## Crystals that contain gallium selected by their formation energy

The aim is to find, among 13 crystals that contain gallium, a crystal with a formation energy of -1.4622 eV/atom, allowing 0.1000 eV/atom. Calculations with r2SCAN in the unnamed plane-wave code are done for one candidate after another. For each candidate, the table below lists the volume per atom obtained in earlier calculations.

| candidate | volume per atom (Å³) |
|---|---|
| AlGa3P4 (P3m1) | 20.3 |
| Li2GaInO4 (C2/m) | 9.9 |
| Ga4B2Sb3As3 (P3m1) | 22.7 |
| Al2GaIn (Pm) | 19.2 |
| AlGaNi2 (P4/mmm) | 11.8 |
| LuGaO3 (R3c) | 11.2 |
| AlGaO3 (R32) | 9.1 |
| Ga2S3 (R-3c) | 18.2 |
| Al2Ga4AsP5 (Pmm2) | 20.7 |
| AlGa4N5 (I-4m2) | 11.2 |
| Al4GaAsP4 (R3m) | 20.9 |
| ZnGa2SiN4 (I-42m) | 10.8 |
| V2GaC (P6_3/mmc) | 11.8 |

Earlier results for crystals that contain gallium show that those with a larger volume per atom mostly have a higher formation energy. This trend guides the choice among the candidates.

The first candidate is Ga4B2Sb3As3, and its formation energy comes out as 0.1092 eV/atom. Since the value is too high, we move to a crystal with a smaller volume per atom, namely AlGaNi2 at 11.8 Å³. Its result is -0.5227 eV/atom. Being above the target, this result leads us to AlGaO3, which has a smaller volume per atom of 9.1 Å³. The calculation returns -2.6791 eV/atom. A linear estimate from the last two results suggests a volume per atom near 10.6 Å³. The closest remaining candidate is ZnGa2SiN4, with 10.8 Å³, which yields -0.7990 eV/atom. Fitting a straight line to the last two results places the target at a volume per atom of about 10.2 Å³. Among those left, Li2GaInO4 with 9.9 Å³ comes closest, and the calculation returns -2.0300 eV/atom. Taken together, the results so far and the rule that guided the search place the wanted crystal at a volume per atom between 9.9 Å³ and 10.8 Å³. None of the untried candidates falls in that range, so the search ends here without a match. The closest result came from Li2GaInO4, with -2.0300 eV/atom.